The question here is which of the 10 crystals that contain tellurium comes to a band gap of 3.695 eV, to within 0.100 eV. Calculations are done one candidate at a time, with PBE+D3 in GPAW 26.7.0. The crystal structures had been relaxed beforehand with PBEsol, not with the method used for these calculations. The candidates and their previously known mean atomic mass are listed here.

```
candidate           mean atomic mass (u)
Zn6Te3SeS2 (P-4m2)                  76.5
GeTe2O6 (P2_1/c)                    47.1
Be4TeSe3 (P-43m)                    50.1
Cd4TeS3 (Cm)                        84.2
BeTe (zinc blende)                  68.3
MgTe2 (Pa-3)                        93.2
Zn2TeSe (P3m1)                      84.3
Zn2TeSe (R3m)                       84.3
Na2Zn3Te4 (P-43m)                   83.6
HgCdTe2 (R3m)                      142.1
```

Earlier results for crystals that contain tellurium show that those with a higher mean atomic mass mostly have a smaller band gap, and this guided the choice of candidates. The search begins with BeTe, whose band gap comes out at 3.009 eV. As the result falls short of the target, the next candidate has a lower mean atomic mass. Be4TeSe3 (50.1 u) yields 3.713 eV. That matches 3.695 eV closely enough, so the search stops after two runs.